A survey of crystals of space group P6_3/mmc in pursuit of a target density

Which of 12 crystals of space group P6_3/mmc has a density of 7.94 g/cm³, within 0.20 g/cm³? The density is calculated with PBEsol in VASP 6.6.1, one candidate at a time.

Each candidate's mean atomic mass is known from the outset and appears in the table below.

| candidate | mean atomic mass (u) |
|---|---|
| V2Cu3Sb4 | 86.6 |
| NaLiS2 | 23.5 |
| TiIn3C3 | 61.2 |
| ZrMn2 | 67.0 |
| PbS | 119.6 |
| Nb3C2 | 60.5 |
| CaIn2P2 | 66.3 |
| Sr3ReH7 | 41.5 |
| NdAlAu | 122.7 |
| YTiO3 | 37.0 |
| Ba3BPO3 | 62.7 |
| Ir2Si | 137.5 |

For crystals of space group P6_3/mmc, earlier work suggests a general tendency: where the mean atomic mass is higher, the density is mostly higher as well. The search makes use of this.

The first calculation, for Ir2Si, yields 16.88 g/cm³. The last result lies above the target, which points to a crystal with a lower mean atomic mass. Nb3C2, at 60.5 u, produces 7.68 g/cm³. The target should lie near a mean atomic mass of 62.7 u, by a straight line through the last two results. Ba3BPO3 has 62.7 u, the nearest value left. The calculation gives 4.82 g/cm³. The outcome for Ba3BPO3 runs against the rule of thumb and takes the value away from the target. Other factors besides the mean atomic mass must play a part, and the search continues. With the value below the target, V2Cu3Sb4 is chosen for its higher mean atomic mass of 86.6 u. Its result is 8.02 g/cm³. This is the crystal the search was meant to find, and it took four runs to reach it.